### Finding the biaxial strain in the (100) plane that gives Pt7IrSi8 (Pm) the wanted mean nearest-neighbour distance

The question here is at which biaxial strain in the (100) plane the mean nearest-neighbour distance of Pt7IrSi8 (Pm) reaches 2.4127 Å, within 0.0010 Å. We answer it with PBE calculations in VASP 6.6.1. Only a fixed set of settings is available for runs, namely -3, -1.5, 0, +1.5 and +3 %.

Starting at 0 %, we get 2.4306 Å. Running -1.5 % next gives 2.4261 Å. The choice of side comes from the fact that stretching a crystal usually moves its atoms apart, and the value before it was too high.

That moved in the right direction, just not far enough. The next run is at -3 %, with a result of 2.4126 Å. The target of 2.4127 Å is met within the tolerance, and the search ends here.